We calculate the density of 13 crystals of space group I-4m2 that contain oxygen one after another, with PET-OMat-S in UPET 0.3.1, until one lands within 0.10 g/cm³ of 5.93 g/cm³. The mean atomic mass of every candidate is already known:

| candidate | mean atomic mass (u) |
|---|---|
| LiLaTa2O7 | 56.34 |
| NbVBi2O8 | 57.48 |
| La2Ti3ZnO10 | 40.42 |
| TiSiO4 | 23.32 |
| LaTi2TaO8 | 45.30 |
| GaCu4AsO8 | 37.63 |
| TiNbO4 | 34.13 |
| TaFeO4 | 50.13 |
| LiLaV2O7 | 32.70 |
| HfVO4 | 48.90 |
| CdCo2O3 | 46.38 |
| Hf2WSiO8 | 58.07 |
| Mg4CdO5 | 28.96 |

Among crystals of space group I-4m2 that contain oxygen, earlier results show that a higher mean atomic mass mostly goes with a higher density. This guides the choice. The candidate CdCo2O3 goes first and gives 5.63 g/cm³. The result stays under the target. The next candidate, TaFeO4, has a higher mean atomic mass (50.13 u) and gives 6.50 g/cm³. The linear estimate from the last two results is a mean atomic mass of about 47.67 u. The nearest remaining candidate is HfVO4, at 48.90 u, which gives 6.34 g/cm³. No candidate is left to try in the range that matters. The rule guiding the search, together with the results so far, puts the mean atomic mass of the wanted crystal between 46.38 u and 48.90 u. The closest value so far is 5.63 g/cm³, for CdCo2O3. The search ends here.